Which share of Al replaced by Ga gives Al2Ru (Fddd) the wanted band gap

This search finds the share of Al replaced by Ga that gives Al2Ru (Fddd) a band gap of 0.173 eV, within 0.005 eV. Each run is an r2SCAN calculation in VASP 6.6.1. Calculations are available only at 0, 25, 50, 75 and 100 %.

The search starts at 50 %, which gives 0.235 eV.

The value lies above the target. With one point the direction is unknown, so a second run follows at 25 %, giving 0.196 eV.

By a linear estimate the target lies at about 10 %. The run at 0 %, the nearest setting, gives 0.174 eV.

The result lies close enough to 0.173 eV, within the tolerance, and the search is complete.

The complete list of runs, in the sequence they were carried out, is given here.

<table>
<tr><th>share replaced (%)</th><th>band gap (eV)</th></tr>
<tr><td>50</td><td>0.235</td></tr>
<tr><td>25</td><td>0.196</td></tr>
<tr><td>0</td><td>0.174</td></tr>
</table>